The aim here is to find the biaxial strain in the (010) plane for which In2TeSe (Fmmm) has a mean nearest-neighbour distance of 2.9211 Å, to within 0.0010 Å. Calculations were carried out with MACE 0.3.16 at the MACE-MPA-0 level. Runs are available at -2.25, -1.5, -0.75 and 0 % and at no other settings.

The first run, at 0 %, gives 2.9305 Å. Given that stretching a crystal usually moves its atoms apart, and that the value found so far is too high, the search continues at -0.75 %. The result there is 2.9206 Å. With the target of 2.9211 Å now matched within the tolerance, the search ends after two runs.